The task is to identify, among 12 crystals of four elements, a crystal whose minimum direct gap equals 2.4 eV within 0.1 eV. Calculations are performed with r2SCAN in VASP 6.6.1 for one candidate at a time.

The following table lists the volume per atom of each candidate, as known from earlier calculations.

| candidate | structure | volume per atom (Å³) |
|---|---|---|
| YScInN3 | Cm | 12.98 |
| LuYAl2O6 | R3 | 11.16 |
| CsLaSb2O7 | P4/mmm | 15.83 |
| Mg3ZnSeS3 | Pm | 22.67 |
| Mg4HfTiSe8 | P222_1 | 24.11 |
| Cd6HgTe6Se | Cm | 34.32 |
| Hf2SiPbO8 | Pm | 11.60 |
| Sc2GaInO6 | P-3m1 | 12.28 |
| CdHgSeS | Ima2 | 27.50 |
| La2ZnNiO6 | R-3 | 11.53 |
| MgZnAl4O8 | Cm | 9.72 |
| CsNa2CuTe2 | P4mm | 37.46 |

Among crystals of four elements, a larger volume per atom has in earlier results mostly gone together with a smaller minimum direct gap. The search uses this to decide which candidate to try.

As the first candidate we take CsLaSb2O7. Its minimum direct gap comes out at 0.8 eV.

To raise the value toward the target, a crystal with a smaller volume per atom is chosen next: MgZnAl4O8, at 9.72 Å³, which gives 4.1 eV.

By a straight line through the last two results, the target lies near a volume per atom of 12.87 Å³. YScInN3 comes closest among the rest (12.98 Å³) and gives 1.7 eV.

From the last two results on a straight line, the target lies at about 12.03 Å³ in volume per atom. The run on Sc2GaInO6 (12.28 Å³) gives 2.7 eV.

In total, four runs were carried out, and the search ends without locating the wanted crystal. From the trend in the results and the guiding rule, its volume per atom ought to lie between 12.28 Å³ and 12.98 Å³, but the remaining candidates all fall outside this window. The nearest value found belongs to Sc2GaInO6 and amounts to 2.7 eV.